We seek the pressure at which ZrAg2WS4 (P3m1) has a lattice parameter c of 15.514 Å, to within 0.020 Å, and determine it with PET-OMat-S+D3(BJ) calculations in UPET 0.3.1. Only a discrete set of settings can be examined here, namely 0, 0.5, 1 and 1.5 GPa.

The first run, at 0 GPa, gives 15.591 Å.

It helps here to recall that pressure usually shortens the lattice parameters. The value obtained so far is too high, so the next run uses 0.5 GPa, on the side this indicates, and yields 15.528 Å.

This is close enough to the target, and no further run is needed.